Finding the biaxial strain in the (001) plane that gives TaC (rock salt) the wanted product of resistivity and mean free path

For TaC (rock salt), we search for the biaxial strain in the (001) plane that gives a product of resistivity and mean free path of 6.958 ×10⁻¹⁶ Ω m², within 0.008 ×10⁻¹⁶ Ω m². Each run uses PBEsol in the unnamed code. We can run the calculations only at -0.8, 0, +0.8 and +1.6 %.

Starting at 0 %, we obtain 6.938 ×10⁻¹⁶ Ω m². The value is too low. With only one run we cannot tell the direction, so a second run at +1.6 % follows and gives 7.033 ×10⁻¹⁶ Ω m². The target lies between the results at 0 % and +1.6 %, so we try +0.8 %, which lies between them. It gives 6.977 ×10⁻¹⁶ Ω m². We find no setting that hits 6.958 ×10⁻¹⁶ Ω m². The results for 0 % and +0.8 % sit on either side of it, both outside the tolerance. Of the two, +0.8 % is closer, with 6.977 ×10⁻¹⁶ Ω m². A straight line through both results crosses 6.958 ×10⁻¹⁶ Ω m² near +0.41 %.